## Matching a required isotopically pure lattice thermal conductivity at 300 K of GaAlP2 (P-4m2) through the strain along [100] under uniaxial stress

This search looked for the strain along [100] under uniaxial stress that gave GaAlP2 (P-4m2) an isotopically pure lattice thermal conductivity at 300 K of 44.5 W/(m K), within 0.2 W/(m K). The isotopically pure lattice thermal conductivity at 300 K was calculated with PBEsol, using VASP 6.6.1. Because runs were possible at -1.5, 0, +1.5 and +3 % only, the search was restricted to this set of settings.

At 0 %, the first calculation gave 48.2 W/(m K). The value was above the target. Since one run could not show the direction, a second run was made at +3 %, which gave 44.6 W/(m K). Since this lay within the tolerance, no further runs were needed, and two runs had been made in total.